Find, among 8 crystals that contain selenium, one with a maximum atomic spin moment of 0.361 μB within 0.040 μB. Each candidate is calculated in turn with LDA in GPAW with local orbitals. The geometries come from an earlier relaxation with another method, PBE+D3(BJ). Start from density of states near the Fermi level, known for each candidate from earlier calculations.

```
candidate  structure  DOS within 0.2 eV of the Fermi level (states/eV per atom)
ScVSe2O2       P-6m2                                                      0.687
TiReSe4        P-6m2                                                      0.743
VSe2        P6_3/mmc                                                      0.683
VSn2Se3S3       P3m1                                                      0.276
VAsSe4         P-6m2                                                      0.487
VPtSe4          P2/m                                                      0.509
VWSe2S2        P-6m2                                                      0.411
VSeS           P-6m2                                                      1.022
```

Earlier results for crystals that contain selenium show that a higher density of states near the Fermi level mostly goes with a smaller maximum atomic spin moment. This guides the choice.

Calculating ScVSe2O2 first yields a maximum atomic spin moment of 0.004 μB. The result is below the target, so we move to a lower density of states near the Fermi level and take VPtSe4, at 0.509 states/eV per atom. Result: 1.184 μB. The last two results, on a straight line, meet the target at a density of states near the Fermi level of about 0.633 states/eV per atom. Nearest among those left: VSe2, 0.683 states/eV per atom, giving 0.614 μB. Solution. To reach 0.361 μB, the wanted crystal would need a density of states near the Fermi level between 0.683 states/eV per atom and 0.687 states/eV per atom, as follows from the results and the search rule. No untried candidate falls in this interval, and the search closes here. The closest value obtained was 0.614 μB, for VSe2.